On the pressure required for a prescribed Poisson's ratio of GaN (wurtzite)

This section determines the pressure at which the Poisson's ratio of GaN (wurtzite) equals 0.276 to within 0.002, using PBEsol calculations in VASP. The available runs are restricted to 0, 4, 8 and 12 GPa, and no intermediate settings can be computed.

The initial run is made at 8 GPa and yields 0.290. As the result is too high and its dependence on the setting is not yet known, a second run follows at 0 GPa, which yields 0.259. Linear estimation from the last two results places the target near 4.4 GPa. The closest setting available is 4 GPa, where the value is 0.275. The target, 0.276, is thus reached within the tolerance after three runs.